For SrGeO3 (cubic perovskite), the biaxial strain in the (111) plane giving a volume per atom of 10.597 Å³ within 0.030 Å³ is located by calculations with PBEsol+D3(BJ) in Quantum ESPRESSO 7.5. Runs can be performed at -3.6, -2.4, -1.2 and 0 %, and at no other setting.

The search starts at −2.4 %, with a result of 10.416 Å³. It is known that stretching a crystal usually gives it more volume. As the value was too low, the search moved to −1.2 %, and the result was 10.612 Å³. This lies within the tolerance of the target value, and the search ends here.